Crystals that contain oxygen: search for a crystal with the required maximum zone-centre phonon frequency without LO shift

Calculations with WC in Quantum ESPRESSO were run one candidate at a time to find which of 9 crystals that contain oxygen gives a maximum zone-centre phonon frequency without LO shift of 300.28 cm⁻¹ within 10.00 cm⁻¹.

From earlier calculations, the mean nearest-neighbour distance was available for every candidate:

```
candidate	structure	mean nearest-neighbour distance (Å)
Ca3SnO	Pm-3m	2.5857
ScAlO3	R-3c	1.9145
HgO	zinc blende	2.2576
Ca3SiO	Pm-3m	2.5227
Bi2SeO2	I4/mmm	2.5065
Ca3PbO	Pm-3m	2.5983
ZnO	zinc blende	1.9718
TiGeO3	cubic perovskite	2.0806
Ca3GeO	Pm-3m	2.5282
```

The candidates were ordered using a trend found in earlier results for crystals that contain oxygen: those with a larger mean nearest-neighbour distance mostly had a lower maximum zone-centre phonon frequency without LO shift.

The initial candidate, Ca3SiO, yielded a maximum zone-centre phonon frequency without LO shift of 351.85 cm⁻¹. With the result too high, the search moved to a larger mean nearest-neighbour distance: Ca3PbO (2.5983 Å), which gave 286.30 cm⁻¹. A linear estimate from the last two results placed the target near a mean nearest-neighbour distance of 2.5822 Å. The closest remaining candidate, Ca3SnO at 2.5857 Å, returned 296.07 cm⁻¹. The result met the target of 300.28 cm⁻¹ within the tolerance, so this was the crystal being sought.